At which strain along [0001] under uniaxial stress does the density of Ta2Co9W (R3m) reach 13.03 g/cm³, within 0.01 g/cm³? PBEsol calculations in GPAW 26.7.0 answer this. The answer is limited to the computed settings, which are -0.75, 0, +0.75 and +1.5 %.

Starting at 0 %, the run gives 12.98 g/cm³.

The value so far is too low. Since stretching a crystal usually lowers its density, the next run uses −0.75 %, which gives 13.03 g/cm³. The result lies within the tolerance, and the search stops here.